Searching crystals of space group Cm for a target formation energy

Target: a formation energy of -0.541 eV/atom ± 0.100 eV/atom, among 11 crystals of space group Cm. Each formation energy is calculated individually with PBE in VASP 6.6.1.

The table lists the mean nearest-neighbour distance of each candidate, taken from earlier calculations.

| candidate | mean nearest-neighbour distance (Å) |
|---|---|
| Na3Tl2Ag3Se4 | 2.7649 |
| ZnCd4Te2Se2S | 2.6062 |
| Al2Ga4As3P3 | 2.4095 |
| AlGa5SbP5 | 2.4008 |
| Ta2O5 | 1.9514 |
| Ga8As7P | 2.4618 |
| FeRuBi2O6 | 2.0346 |
| VW2Si3Ge3 | 2.6150 |
| Zr2Zn5Pd5 | 2.6235 |
| Nb4AsP3 | 2.5511 |
| LaYO3 | 2.3096 |

The choice of candidate follows a trend seen in earlier results for crystals of space group Cm: a larger mean nearest-neighbour distance mostly comes with a higher formation energy.

For FeRuBi2O6, the first candidate, the calculated formation energy is -1.006 eV/atom.

The result is below the target. We move to a larger mean nearest-neighbour distance and try LaYO3 (2.3096 Å), which gives -3.483 eV/atom.

The result for LaYO3 moved away from the target, against the rule of thumb, so the mean nearest-neighbour distance is not all that counts. Since the value is too low, we choose Na3Tl2Ag3Se4, whose mean nearest-neighbour distance is larger at 2.7649 Å. The result is -0.514 eV/atom.

After three runs, Na3Tl2Ag3Se4 reaches -0.514 eV/atom and so matches -0.541 eV/atom.